Our target is a lattice parameter a of 7.425 Å, with a tolerance of 0.009 Å, somewhere among 8 crystals of space group Im-3. We calculate the candidates one by one with PBE+U in VASP.

The following table gives the known mean atomic mass of each candidate.

<table>
<tr><th>candidate</th><th>mean atomic mass (u)</th></tr>
<tr><td>LiMn4Co3O12</td><td>29.8</td></tr>
<tr><td>SrMn4Ni3O12</td><td>33.8</td></tr>
<tr><td>BaMn3Cr4O12</td><td>35.1</td></tr>
<tr><td>Mn4CdNi3O12</td><td>35.0</td></tr>
<tr><td>Mn3ZnNi4O12</td><td>32.8</td></tr>
<tr><td>MgMn4Ni3O12</td><td>30.6</td></tr>
<tr><td>CaCr4Cu3O12</td><td>31.5</td></tr>
<tr><td>Mn4Cr3PbO12</td><td>38.7</td></tr>
</table>

In earlier results for crystals of space group Im-3, the lattice parameter a has mostly been larger where the mean atomic mass is higher, so the mean atomic mass serves as a guide for picking candidates. The first candidate is BaMn3Cr4O12, and its lattice parameter a comes out as 7.552 Å. The target lies below this result, so the search continues with MgMn4Ni3O12, which has a lower mean atomic mass of 30.6 u. It yields 7.283 Å. Fitting a straight line to the last two results places the target at a mean atomic mass of about 33.0 u. Mn3ZnNi4O12, at 32.8 u, is the closest of those left, and its result is 7.326 Å. That is too low, so the next candidate has a higher mean atomic mass: Mn4CdNi3O12, with 35.0 u. It gives 7.327 Å. At this point the search has run out of useful candidates. Based on what we have computed and on the rule we followed, the wanted crystal should have its mean atomic mass somewhere between 35.0 u and 35.1 u. None of the remaining candidates does. The closest we came was Mn4CdNi3O12, with 7.327 Å.